I looked for one of 12 crystals that contain tungsten with a formation energy of -0.502 eV/atom within 0.040 eV/atom, calculating the candidates one by one with r2SCAN+D3(BJ) in GPAW. From earlier calculations, the mean nearest-neighbour distance of each candidate is as follows:

| candidate | mean nearest-neighbour distance (Å) |
|---|---|
| WAsBr (P6_3mc) | 2.5666 |
| NbW3Se3S5 (P3m1) | 2.4614 |
| NbW2MoSe8 (Pmm2) | 2.5328 |
| PtW2MoTe8 (Pm) | 2.7005 |
| WTe2 (Pmn2_1) | 2.7376 |
| NbWTe2S2 (Cm) | 2.5223 |
| TaWSeS3 (P3m1) | 2.4556 |
| WTeS (P-6m2) | 2.5663 |
| TaWSe2S2 (Pm) | 2.4612 |
| TiWTe2Se2 (P-6m2) | 2.6471 |
| WS2 (R3m) | 2.4041 |
| TiWSe2S2 (P3m1) | 2.4566 |

Among crystals that contain tungsten, a larger mean nearest-neighbour distance usually goes with a higher formation energy, at least in earlier results. That steered which candidates I picked.

For TaWSe2S2, the first candidate, the formation energy came out as -0.955 eV/atom.

Being below the target, this pointed towards a larger mean nearest-neighbour distance, so I took WTeS next, with a mean nearest-neighbour distance of 2.5663 Å, and got -0.475 eV/atom.

So this is the crystal in question, and the search ended after two runs.